Which of 10 crystals of space group R3m has a volume per atom of 14.0 Å³, within 0.6 Å³? We calculate the volume per atom one candidate at a time with PBEsol in the unnamed plane-wave code.

For guidance, the known mean atomic mass of every candidate is listed here.

```
candidate   mean atomic mass (u)
BaSrZr2O6                  50.34
SrZnGaPt                  104.45
CoNi3Ag4                   83.31
Mg2Cd3Te5                 102.38
In5As3P2                   86.08
TiMoN2                     42.96
ZrTaSiC                    78.07
Al4GaSb5                   78.65
BeSiAs2                    46.74
In4Ag4Se7S                 92.23
```

Guiding the search is a trend seen earlier in crystals of space group R3m, whose members with a higher mean atomic mass mostly show a larger volume per atom.

A first run on Mg2Cd3Te5 yields 33.8 Å³. With the result too high, we turn to TiMoN2, which has a lower mean atomic mass (42.96 u). Result: 11.7 Å³. The linear estimate from the last two results is a mean atomic mass of about 49.14 u. BaSrZr2O6, with 50.34 u, is nearest among those left and gives 14.4 Å³. The search is therefore over: this crystal meets 14.0 Å³.